## Finding the biaxial strain in the (100) plane that gives LiBiO2 (P4mm) a chosen band gap

We want to find the biaxial strain in the (100) plane at which LiBiO2 (P4mm) has a band gap of 1.375 eV, with a tolerance of 0.005 eV. To do this, we run PBE calculations in GPAW 26.7.0 at several settings. Keep in mind that a different method, PBE+D3(BJ), was used to relax the crystal structures before these calculations were done. The available settings are 0, +1.5, +3 and +4.5 %. Any answer therefore has to be one of these values.

The first run, at 0 %, gives 1.473 eV. With the starting setting at one extreme and its result too high, the remaining options all lay in one direction. Following that direction, +3 % was run next and gave 1.388 eV. We are closer but not there yet. Continuing in the same direction to +4.5 %, we find 1.376 eV. The result at +4.5 %, 1.376 eV, is within the tolerance, so we stop here.